Matching a wanted estimated Vickers hardness within a set of crystals of space group Cm

This search looks among 8 crystals of space group Cm for one with an estimated Vickers hardness of 3.9 GPa, within 0.1 GPa. Candidates are calculated one by one with SevenNet-0 in SevenNet 0.13.0. Earlier calculations give the bulk modulus of each candidate. The table lists these values.

```
candidate,bulk modulus (GPa)
Si3Ge3SnC,69.79
Al4In4P7N,71.10
AlGaInAs3,53.32
Ga2InSb3,37.68
AlGaInSb3,40.81
AlIn3BP5,71.16
AlGaInP3,73.39
AlGaInN3,165.32
```

We choose candidates using a trend in earlier results for crystals of space group Cm. In these, the estimated Vickers hardness is mostly higher when the bulk modulus is higher.

Al4In4P7N is the first candidate. It gives 4.3 GPa. This is too high, so the next candidate has a lower bulk modulus: AlGaInAs3, with 53.32 GPa. It gives 3.5 GPa. By a linear estimate, the target needs a bulk modulus of about 62.21 GPa. Among the remaining crystals, Si3Ge3SnC is closest at 69.79 GPa. Its result is 3.9 GPa. The result is close enough to the target of 3.9 GPa. This crystal is the answer, found after three runs.